For GaAs (zinc blende), which share of Ga replaced by In gives a density of 5.30 g/cm³ within 0.01 g/cm³? Calculations with MACE-MPA-0 in MACE decide. Given: calculations can be carried out at 0, 25, 50, 75 and 100 % and at no intermediate or further setting.

The first run is at 50 % and gives 5.18 g/cm³. The value is too low. One run does not give the direction, so a second run follows at 25 %: 5.12 g/cm³. The step moved away from the target. Reversing, to 75 %, gives 5.25 g/cm³. The linear estimate is about 94 %, and the nearest setting available is 100 %. It gives 5.30 g/cm³. The target is 5.30 g/cm³, and this result is within the tolerance. Total: four runs.